# Search over the biaxial strain in the (0001) plane for a target band gap of Si7PbC8 (R3m)

For Si7PbC8 (R3m), the biaxial strain in the (0001) plane giving a band gap of 1.34 eV (within 0.01 eV) is determined by a series of GFN1-xTB runs in tblite 0.8.0. The crystal structures had been relaxed beforehand with PBEsol. No settings other than -1, -0.5, 0, +0.5 and +1 % were considered in the runs.

The first calculation, at 0 %, results in 1.41 eV. With the value too high and only one run available, the direction is unknown. A second run is therefore made at -0.5 %, giving 1.34 eV. This result lies within the tolerance, so no further runs are made.